## Searching among crystals that contain sulfur for a chosen minimum direct gap

Here 8 crystals that contain sulfur are screened for a minimum direct gap of 1.2 eV, within 0.1 eV. The minimum direct gap of each candidate is computed separately with PBEsol+SOC in GPAW. The geometries used here come from an earlier relaxation with PBEsol.

Each candidate's mean atomic mass is already available. The values are given below.

```
candidate   structure  mean atomic mass (u)
Mg2ZnCdS4          Cm                    44
GeS2            I-42d                    46
MgS         rock salt                    28
SnS          wurtzite                    75
Li3NbTe3S         R3m                    66
GeS               R3m                    52
ZnCd3Se2S2       Cmm2                    78
SnS              Pnma                    75
```

Earlier results for crystals that contain sulfur show that those with a higher mean atomic mass mostly have a smaller minimum direct gap. This guides the choice of candidates.

GeS is calculated first. The result is 0.2 eV. Since the result is too low, MgS is chosen next for its lower mean atomic mass of 28 u. It yields 3.7 eV. The result is above the target. The next candidate, GeS2, has a higher mean atomic mass of 46 u and gives 2.6 eV. The search ended after three runs without a match. The results so far and the rule that guided the search place the wanted crystal at a mean atomic mass between 46 u and 52 u. None of the untried candidates has a mean atomic mass in that interval. The closest result was that of GeS, at 0.2 eV.